Biaxial strain in the (0001) plane as a control on the density of states near the Fermi level of Zr2TeS3 (P3m1)

We sought the biaxial strain in the (0001) plane at which the density of states near the Fermi level of Zr2TeS3 (P3m1) reached 0.509 states/eV per atom to within 0.008 states/eV per atom, using LDA calculations in SIESTA 5.4.2. Structural relaxation had been done separately, with PBE+D3(BJ). Runs were possible only at -3, -1.5, 0, +1.5 and +3 %.

Starting at −3 %, we obtained 0.530 states/eV per atom.

Because the first run, at an extreme setting, already gave a value that was too high, the search could only move in one direction. −1.5 % came next and gave 0.490 states/eV per atom. The search ended without a match. −3 % and −1.5 % were adjacent settings whose results bracketed 0.509 states/eV per atom, yet both fell outside the tolerance. −1.5 % came closest with 0.490 states/eV per atom. Linear interpolation put the target at roughly −2.2 %.